Which biaxial strain in the (0001) plane brings the strain normal to the plane of Na2PdC2 (P-3m1) to a set value?

We look for the biaxial strain in the (0001) plane that brings the strain normal to the plane of Na2PdC2 (P-3m1) to 0.09 %, with a tolerance of 0.02 %. Each run uses PBEsol in VASP. For this task, you pick your runs from -2, -1, +1 and +2 % and from nothing else.

The search begins at -2 %, which gives 0.19 %.

The current value is too high. From physics we know that a crystal that is stretched in a plane usually gets thinner across it, so +1 % is the sensible next choice. It yields -0.09 %.

From a linear estimate, the target lies at about -0.9 %. You run the nearest setting, -1 %, which gives 0.09 %.

This lies within the tolerance, so the search stops.

For reference, the table below repeats each run from this section in the order in which it was performed.

| strain (%) | normal strain (%) |
|---|---|
| -2 | 0.19 |
| 1 | -0.09 |
| -1 | 0.09 |